### Matching a required band gap within a set of films with (101) faces that contain oxygen

The search covers 14 films with (101) faces that contain oxygen and stops at one whose band gap is 3.34 eV, within 0.20 eV. Calculations use PBEsol in the unnamed plane-wave code, one candidate per run. Earlier calculations give the mean nearest-neighbour distance of each candidate, listed below.

| candidate | crystal structure | film | mean nearest-neighbour distance (Å) |
|---|---|---|---|
| GeO2(101) | rutile | 4.8 Å | 1.75 |
| CaMoO4(101) | I4_1/a | 4.7 Å | 1.84 |
| YVO4(101) | I4_1/a | 13.7 Å | 1.80 |
| HfGeO4(101) | I4_1/a | 8.8 Å | 1.82 |
| BeO(101) | P4_2/mnm | 4.6 Å | 1.52 |
| TeO2(101) | P4_12_12 | 4.1 Å | 1.91 |
| Bi2TeO2(101) | I4/mmm | 3.8 Å | 2.31 |
| LaNbO4(101) | I4_1/a | 9.7 Å | 1.94 |
| ZrSO(101) | P4/nmm | 9.3 Å | 2.26 |
| Ge3Se2O4(101) | – | 7 Å, Se at the surface | 1.98 |
| Ge3S2O4(101) | – | 7 Å, S at the surface | 1.95 |
| ZrSiO4(101) | I4_1/a | 12.9 Å | 1.72 |
| SiO2(101) | P4_12_12 | 12.3 Å | 1.62 |
| Ba2LuCu3O6(101) | P4/mmm | 3.6 Å | 1.99 |

Among films with (101) faces that contain oxygen, a larger mean nearest-neighbour distance mostly goes with a smaller band gap, according to earlier results. This guides the choice of candidates.

The first run, for ZrSO(101), yields a band gap of 1.26 eV.

The result lies below the target. Next is Ba2LuCu3O6(101), whose mean nearest-neighbour distance of 1.99 Å is smaller, and the calculation gives 0.00 eV.

The result for Ba2LuCu3O6(101) moved away from the target, against the rule of thumb, so mean nearest-neighbour distance is not all that counts. The search continues. With the value too low, SiO2(101) follows, with a smaller mean nearest-neighbour distance of 1.62 Å. It yields 5.57 eV.

Drawing a straight line through the last two results places the target near a mean nearest-neighbour distance of 1.77 Å. Next is GeO2(101) (1.75 Å), which gives 3.39 eV.

This crystal is the one that was looked for, and the search ends after four runs.